### Finding the biaxial strain in the (111) plane that gives Cu3AsS4 (P-43m) a chosen density of states near the Fermi level

Our task is to find the biaxial strain in the (111) plane that brings the density of states near the Fermi level of Cu3AsS4 (P-43m) to 0.41 states/eV per atom, within 0.01 states/eV per atom. Each trial is a calculation with optB86b-vdW, run in VASP 6.6.1. These results rest on structures relaxed with r2SCAN, which is another method than the one used here. Not every setting can be computed. The runs are limited to 0, +1, +2 and +3 %.

The search begins at 0 %, and this run gives 0.31 states/eV per atom. The opening run, at one extreme of the settings, fell short of the target. Because of this, only settings on one side are left. We try +1 % next and obtain 0.33 states/eV per atom. We moved in the right direction, but not far enough. So we continue to +2 %, which gives 0.37 states/eV per atom. A linear estimate from the last two runs puts the target at about +3.0 %. The closest setting we can use is +3 %, and it gives 0.41 states/eV per atom. We are now within the tolerance, and the search is complete.